**Finding the biaxial strain in the (010) plane that gives Ca2SnSb (Amm2) its target mean nearest-neighbour distance**

Task for Ca2SnSb (Amm2): tune the biaxial strain in the (010) plane until the mean nearest-neighbour distance hits 3.0941 Å, within 0.0020 Å. All runs use LDA in CP2K 2026.2. The setup allows runs at 0, +0.8, +1.6 and +2.4 % and at no other settings.

First run at 0 %: 3.0617 Å. So far the value is too low, and stretching a crystal usually moves its atoms apart. This points to +1.6 % as the next setting. It gives 3.0950 Å.

That lies close enough to 3.0941 Å, and the search ends after two runs. Interpolation between the runs gives about +1.557 % for exactly 3.0941 Å.